Using MACE 0.3.16 with MACE-MPA-0, a series of runs is made to locate the pressure at which the minimum optical phonon frequency of V2RuMo (Heusler) matches 192.20 cm⁻¹ to within 0.60 cm⁻¹. It should be borne in mind that the workflow permits runs at 0, 1.5, 3, 4.5 and 6 GPa alone.

At 0 GPa, the starting point, the result is 185.72 cm⁻¹.

Next is 3 GPa, which gives 191.99 cm⁻¹. It was chosen because the first run, at an extreme of the range, gave a value below the target, so only one side of the range was left to search.

With this the target of 192.20 cm⁻¹ is met to within tolerance, and no further runs are needed.